To find an ionisation energy of 3.53 eV within 0.20 eV among 11 films with (110) faces that contain oxygen, candidates are calculated one at a time with PBEsol in VASP.

Earlier calculations give the following values of mean nearest-neighbour distance for the candidates.

```
candidate	crystal structure	film	mean nearest-neighbour distance (Å)
CaSO4(110)	F-43m	9.0 Å	1.5841
Zn2SeO(110)	–	8 Å, O at the surface	2.0896
YVO4(110)	I4_1/amd	5.0 Å	1.7974
LaTaO4(110)	C2/m	7.7 Å	1.9751
TaBO4(110)	I4_1/amd	8.8 Å	1.5729
NaAgO(110)	I4/mmm	19.9 Å	2.1356
Cs2NiO2(110)	I4/mmm	12.3 Å	2.2028
HfSnO4(110)	I4_1md	7.2 Å	1.9991
HfO2(110)	I4_1/amd	7.0 Å	1.9760
Li2GeO3(110)	Cmc2_1	14.3 Å	1.7921
ZrO2(110)	I4_1/amd	5.7 Å	1.9633
```

Earlier results for films with (110) faces that contain oxygen show that those with a larger mean nearest-neighbour distance mostly have a lower ionisation energy, which guides the choice.

The first candidate, HfSnO4(110), gives 7.78 eV.

Being too high, the result calls for a larger mean nearest-neighbour distance. Cs2NiO2(110), with 2.2028 Å, gives 3.63 eV.

This is the crystal sought, and the search ends.